The share of Ag replaced by Pd is varied for Ag (fcc). The aim is a lattice parameter a of 3.9108 Å, with a tolerance of 0.0090 Å. VASP 6.6.1 computes each run with PBEsol. We can run the calculation at 0, 25, 50, 75 and 100 %, and at no other setting.

At 25 %, the first run yields 4.0028 Å. The value is too high. With one run, the direction is unclear. We add a run at 50 %, with result 3.9585 Å. From the last two runs, a straight line gives about 77 %. We take 75 %, the nearest setting. It returns 3.9134 Å. This is within the tolerance. The search ends.

The runs are summarized in the following table. They appear in the order in which they were carried out.

\begin{tabular}{lr}
\hline
share replaced (\%) & a (Å) \\
\hline
25 & 4.0028 \\
50 & 3.9585 \\
75 & 3.9134 \\
\hline
\end{tabular}